We look for the pressure at which CdFeO2 (P4/mmm) has a volume per atom of 11.220 Å³. A difference of 0.020 Å³ is allowed. The runs use PBEsol in VASP 6.6.1. Only a fixed set of settings can be used. These are 0, 1.5, 3 and 4.5 GPa.

The first setting is 0 GPa. It gives 11.480 Å³.

With the value too high, and knowing that pressure lowers the volume per atom, we choose 3 GPa. This run gives 11.224 Å³. This meets the target. The search is over after two runs.